Screening crystals that contain indium for a target transverse speed of sound

The aim is to find, among 10 crystals that contain indium, one with a transverse speed of sound of 0.76 km/s, within 0.07 km/s. We calculate the transverse speed of sound for one candidate at a time with PET-OMat-S in UPET. Earlier calculations have already provided the mean nearest-neighbour distance for all candidates. They are:

\begin{tabular}{lrr}
\hline
candidate & structure & mean nearest-neighbour distance (Å) \\
\hline
Y2ScInN4 & C2/m & 2.356 \\
YAlIn2N4 & Cm & 2.049 \\
In4NiAg & P4/mmm & 2.745 \\
In3CuSn & Cm & 3.005 \\
Al3In2Sb4P & R3m & 2.643 \\
Al2InAs3 & Cmc2\_1 & 2.511 \\
AlIn3P4 & P-43m & 2.469 \\
AlInFe4B4 & Cmmm & 2.034 \\
AlIn3Pt2 & Cmmm & 2.677 \\
In2CoAuSn6 & C2 & 2.718 \\
\hline
\end{tabular}

In earlier results for crystals that contain indium, the ones with a larger mean nearest-neighbour distance have mostly had a lower transverse speed of sound. We use this to pick the next candidate.

Starting with Al2InAs3, we get 2.79 km/s.

The result is above the target, so the next candidate should have a larger mean nearest-neighbour distance. In3CuSn, with 3.005 Å, comes out at 0.72 km/s.

This crystal is the one we were after, and the search ends.